Matching a set Fermi velocity for Si (I4_1/amd) by varying the strain along [110] under uniaxial stress

This entry records a search for the strain along [110] under uniaxial stress that brings the Fermi velocity of Si (I4_1/amd) to 12.803 ×10⁵ m/s, with a tolerance of 0.010 ×10⁵ m/s. Each run uses PBEsol in GPAW 26.7.0. Results can only be obtained for 0, +1.5, +3 and +4.5 %.

The initial calculation, at 0 %, returns 12.627 ×10⁵ m/s. With the first result too low at an end of the range, only one side of the settings was left to try. Setting +1.5 % came next and yielded 12.727 ×10⁵ m/s. On a linear estimate from the two latest runs, the target lies near +2.6 %. The nearest setting is +3 %, giving 12.808 ×10⁵ m/s. The target is met at +3 %, where the value is 12.808 ×10⁵ m/s. The search took three runs.